The question here is which of 16 bismuth-doped crystals has a substitution energy of 7.592 eV, within 0.300 eV. The substitution energy is calculated with r2SCAN in the unnamed code, one candidate at a time. We begin from the distance to the site's neighbours of each candidate, known from earlier calculations and shown in the table below.

```json
[
  {"candidate": "NbN", "crystal structure": "NiAs type", "defect": "Bi-doped, cell of 36 atoms", "mean distance to neighbours (Å)": 2.4149},
  {"candidate": "CdHg4Te5", "crystal structure": "I-4m2", "defect": "Bi-doped, cell of 30 atoms", "mean distance to neighbours (Å)": 3.0482},
  {"candidate": "W2Mo3Si3", "crystal structure": "Ibam", "defect": "Bi-doped, cell of 32 atoms", "mean distance to neighbours (Å)": 2.7164},
  {"candidate": "TaNbN2", "crystal structure": "P-6m2", "defect": "Bi-doped, cell of 36 atoms", "mean distance to neighbours (Å)": 2.4249},
  {"candidate": "Al", "crystal structure": "fcc", "defect": "Bi-doped, cell of 36 atoms", "mean distance to neighbours (Å)": 2.9835},
  {"candidate": "MgSe", "crystal structure": "wurtzite", "defect": "Bi-doped, cell of 72 atoms", "mean distance to neighbours (Å)": 2.8271},
  {"candidate": "ZnSnAs2", "crystal structure": "I-42d", "defect": "Bi-doped, cell of 32 atoms", "mean distance to neighbours (Å)": 2.7820},
  {"candidate": "LaNiAuSn2", "crystal structure": "Cmme", "defect": "Bi-doped, cell of 30 atoms", "mean distance to neighbours (Å)": 2.8568},
  {"candidate": "Si2GeSn", "crystal structure": "P-6m2", "defect": "Bi-doped, cell of 32 atoms", "mean distance to neighbours (Å)": 2.6903},
  {"candidate": "HfTi3O8", "crystal structure": "Cm", "defect": "Bi-doped, cell of 36 atoms", "mean distance to neighbours (Å)": 2.1744},
  {"candidate": "SrZrO3", "crystal structure": "Pnma", "defect": "Bi-doped, cell of 40 atoms", "mean distance to neighbours (Å)": 2.2049},
  {"candidate": "TaAs", "crystal structure": "I4_1md", "defect": "Bi-doped, cell of 36 atoms", "mean distance to neighbours (Å)": 2.7535},
  {"candidate": "IrSn2", "crystal structure": "fluorite", "defect": "Bi-doped, cell of 24 atoms", "mean distance to neighbours (Å)": 2.8228},
  {"candidate": "GeS2", "crystal structure": "Fdd2", "defect": "Bi-doped, cell of 36 atoms", "mean distance to neighbours (Å)": 2.6243},
  {"candidate": "Hf3TiTe8", "crystal structure": "–", "defect": "Bi-doped, sheet, cell of 36 atoms", "mean distance to neighbours (Å)": 2.9747},
  {"candidate": "MgPbTeSe", "crystal structure": "R3m", "defect": "Bi-doped, cell of 28 atoms", "mean distance to neighbours (Å)": 3.1403}
]
```

Earlier results for bismuth-doped crystals show that those with a larger distance to the site's neighbours mostly have a lower substitution energy. This guides the choice of the next candidate.

A first calculation for Bi-doped GeS2 yields a substitution energy of 1.478 eV. The value lies below the target, so the next candidate should have a smaller distance to the site's neighbours. We choose Bi-doped HfTi3O8 (2.1744 Å) and obtain 7.800 eV. This crystal is the one we were looking for, found after two runs.